# Search for the biaxial strain in the (001) plane that gives AlPt (CsCl type) a target strain normal to the plane

The question is at which biaxial strain in the (001) plane the strain normal to the plane of AlPt (CsCl type) reaches -1.3 %, within 0.3 %. Calculations with r2SCAN in VASP 6.6.1 answer it. Calculations can be performed at -1.5, -0.75, +0.75 and +1.5 % and at no other setting.

The first setting is -1.5 %. It yields 3.1 %. Status: the value is too high. Known relation: a crystal that is stretched in a plane usually gets thinner across it. Next setting: +0.75 %. Result: -1.2 %. The tolerance is met. The search concludes with two runs in total.